In this example, the question is which of 10 films that contain sulfur has an electron affinity of 3.240 eV, within 0.060 eV. We calculate the electron affinity for one candidate at a time, using PBEsol in VASP 6.6.1. Here is the band gap of every candidate, taken from earlier calculations:

| candidate | crystal structure | film | band gap (eV) |
|---|---|---|---|
| ZnCdSeS(11-20) | R3m | 8.1 Å | 1.76 |
| HfSnS4(110) | – | 8 Å, S at the surface | 0.90 |
| Mg2ZnSe2S(100) | Cmc2_1 | 6.2 Å | 2.59 |
| CdPbTeS(11-20) | R3m | 8.4 Å | 1.12 |
| GaInTeS2(010) | Imm2 | 15.0 Å | 1.80 |
| GaInSeS(100) | Pmn2_1 | 5.8 Å | 0.62 |
| Na2In3AgS6(010) | C2/m | 17.0 Å | 1.14 |
| MgHg2Te2S(11-20) | P3m1 | 8.9 Å | 1.06 |
| KCuS2(100) | Cmcm | 5.4 Å | 0.86 |
| LaYS3(11-20) | P3m1 | 9.0 Å | 2.16 |

Here a trend helps: among films that contain sulfur, a larger band gap mostly goes with a smaller electron affinity, according to earlier results. This guides which candidate to try next.

First on the list is KCuS2(100), which gives an electron affinity of 3.646 eV.

Because the result is too high, we choose Na2In3AgS6(010), whose band gap of 1.14 eV is larger. Its result is 3.784 eV.

This time the rule of thumb did not hold: Na2In3AgS6(010) took us further from the target. Clearly the band gap is not the only factor, so we go on. Because the result is too high, we choose ZnCdSeS(11-20), whose band gap of 1.76 eV is larger. Its result is 4.111 eV.

The result for ZnCdSeS(11-20) moved away from the target, against the rule of thumb. So band gap is not all that counts, and the search continues. Because the result is too high, we choose Mg2ZnSe2S(100), whose band gap of 2.59 eV is larger. Its result is 3.252 eV.

That does it: Mg2ZnSe2S(100) gives 3.252 eV, within range of 3.240 eV, after four runs.